The question is at which biaxial strain in the (001) plane the strain normal to the plane of Al2WMo (C2/m) comes to -1.168 % to within 0.100 %. It is answered by calculations with r2SCAN in VASP. Only the settings -2, -1, +1 and +2 % are available for the calculations.

The first run is made at -1 % and gives 0.600 %. At this stage the result is too high, and a crystal that is stretched in a plane usually gets thinner across it. Setting +1 % is therefore run next. It gives -0.612 %. A straight line through the last two runs reaches the target at about +1.9 %. The nearest available setting is +2 %, which gives -1.209 %. That lies within the tolerance, and no further runs are needed.